**Crystals with the half-Heusler structure that contain bismuth: screening by minimum optical phonon frequency**

Among 8 crystals with the half-Heusler structure that contain bismuth, the one with a minimum optical phonon frequency of 103 cm⁻¹, within 1 cm⁻¹, is sought. Candidates are calculated one after another with SevenNet-0, using SevenNet.

Earlier calculations give the following values of volume per atom for the candidates.

| candidate | volume per atom (Å³) |
|---|---|
| ScNiBi | 20.37 |
| MgHgBi | 28.85 |
| YPdBi | 25.51 |
| LiMgBi | 24.05 |
| YRuBi | 24.32 |
| YPtBi | 25.64 |
| YNiBi | 22.87 |
| MgCuBi | 22.44 |

For crystals with the half-Heusler structure that contain bismuth, a larger volume per atom has in earlier results usually been accompanied by a lower minimum optical phonon frequency. The next candidate was selected accordingly.

For the first candidate, YRuBi, the minimum optical phonon frequency comes out as 120 cm⁻¹. This result is too high, so a crystal with a larger volume per atom is taken next: YPtBi, with 25.64 Å³. It gives 102 cm⁻¹. This crystal is therefore the one sought.